We search for the shear strain between [110] and [001] that gives GeSn (zinc blende) a mean nearest-neighbour distance of 2.707 Å within 0.001 Å. The mean nearest-neighbour distance is calculated with optB88-vdW in CP2K. Only the settings 0, +0.75, +1.5 and +2.25 % are available for calculation.

Run 1 is at 0 % and gives 2.714 Å.

At the starting setting, which lies at one end of the range, the value came out too high. All remaining candidates lie on one side of this setting. Of these, +1.5 % was run next. Its result is 2.707 Å. The target is met within the tolerance. The search ends with this run.